The aim is to find, among 11 crystals that contain antimony, a crystal with a bulk modulus of 47.5 GPa, allowing 2.0 GPa. Calculations with PBE in CP2K are done for one candidate after another.

Each candidate's volume per atom is known from earlier calculations. These values are shown below.

```
candidate          volume per atom (Å³)
Al6SbAs3P2 (P31m)                23.647
NaSnSb (P4/nmm)                  34.360
AlB2SbP2 (P3m1)                  17.104
AgSbS2 (R3m)                     24.484
LiSbS2 (P-3m1)                   21.197
AlIn2SbAs2 (P3m1)                29.924
InAlSb2 (P3m1)                   33.435
TaSbO4 (Cmmm)                    13.981
InBSbP (R3m)                     22.569
AlGaSbAs (Pmm2)                  26.983
GaInSbAs (R3m)                   30.279
```

Within crystals that contain antimony, earlier results link a larger volume per atom to a lower bulk modulus in most cases, which offers a guide for the search. The first candidate is Al6SbAs3P2, and its bulk modulus comes out as 67.9 GPa. Being above the target, this result leads us to AlGaSbAs, which has a larger volume per atom of 26.983 Å³. The calculation returns 53.5 GPa. A straight line through the last two results puts the target at a volume per atom of about 28.373 Å³. Among the remaining candidates, AlIn2SbAs2 comes nearest, at 29.924 Å³, and it gives 47.5 GPa. This crystal is therefore the one being looked for, and the search stops.